From a pool of 9 crystals that contain sulfur, one candidate at a time is calculated with MACE-MPA-0+D3(BJ) in MACE 0.3.16, with the goal of finding a density of 7.3 g/cm³ to within 0.2 g/cm³. For each candidate, the mean atomic mass is available in advance and is shown below.

\begin{tabular}{lrr}
\hline
candidate & structure & mean atomic mass (u) \\
\hline
Ga8Te2Se3S3 & P3m1 & 71.6 \\
In3Sb3SeS8 & Cm & 69.7 \\
ZrSn3S8 & P2/m & 58.7 \\
Hg6Te3SeS2 & Cm & 144.1 \\
SnS2 & I-42d & 60.9 \\
Hf2Se3S & P-3m1 & 104.3 \\
TiZnAs2S8 & C2 & 43.3 \\
AlCuS2 & R-3m & 38.7 \\
LuBiS2O & P4/nmm & 92.8 \\
\hline
\end{tabular}

In the case of crystals that contain sulfur, earlier work shows that a higher mean atomic mass is largely associated with a higher density, and the search is steered accordingly.

1. For the first candidate, In3Sb3SeS8, the calculated density is 5.0 g/cm³.
2. Since the result lies below the target, the next candidate should have a higher mean atomic mass. The choice is Hf2Se3S (104.3 u), giving 7.4 g/cm³.

The result for Hf2Se3S, 7.4 g/cm³, meets the target, completing the search after two runs.